The aim of this numerical experiment is to find, among 12 crystals that contain titanium, one whose formation energy is −1.8259 eV/atom within 0.1000 eV/atom. The formation energy is calculated with SevenNet-0 in SevenNet, one candidate at a time.

For each candidate, the mean nearest-neighbour distance is already known from previous calculations, as the table shows.

```
candidate   structure  mean nearest-neighbour distance (Å)
ZrTiPb2O6        P4mm                               2.0518
LiLaTi2O6        Amm2                               1.9634
Ti4SN4O            Cm                               1.9271
Ti2CuMo9         C2/m                               2.6894
TiSi2            Fddd                               2.5554
TiMoC2           R-3m                               2.1746
HfTiSi4          Amm2                               2.5484
Ti3VSi8          Amm2                               2.4973
TiZn2SnO6          R3                               1.9812
BaTiO3           Amm2                               2.0679
Ti4CrFe2Pt        R3m                               2.5592
HfTi6N7          C2/m                               2.1170
```

Among crystals that contain titanium, a larger mean nearest-neighbour distance has in earlier results mostly gone together with a higher formation energy. The search uses this to decide which candidate to try.

As the first candidate we take TiSi2. Its formation energy comes out at −0.6007 eV/atom.

Since the result lies above the target, we turn to a crystal with a smaller mean nearest-neighbour distance, namely HfTi6N7 at 2.1170 Å. It gives −1.7940 eV/atom.

The crystal therefore matches the target within the tolerance and is the one the search was looking for.